# Tuning the electron affinity of MgCdSe2 (R3m) through the thickness of a film with (11-20) faces

To find the thickness of a film with (11-20) faces at which MgCdSe2 (R3m) attains an electron affinity of 3.44 eV, within 0.03 eV, we performed a series of PBE+D3(BJ) calculations with GPAW. Structural relaxation had been carried out separately with r2SCAN before the properties were computed. Since runs are possible only at 4.3, 6.5, 8.6 and 10.8 Å, the answer is restricted to these values.

The search started from 8.6 Å, which gives a value of 4.00 eV.

The value is above the target, but a single point cannot reveal which way to move, so a further calculation at 6.5 Å was performed. It gives 3.78 eV.

Because the value moved towards the target but fell short, we went on to 4.3 Å, where the calculation yields 3.44 eV.

The result is thus within the tolerance, and the search concluded after three runs in total.

The runs described above are summarized in the following table in the sequence in which they were made.

| thickness (Å) | electron affinity (eV) |
|---|---|
| 8.6 | 4.00 |
| 6.5 | 3.78 |
| 4.3 | 3.44 |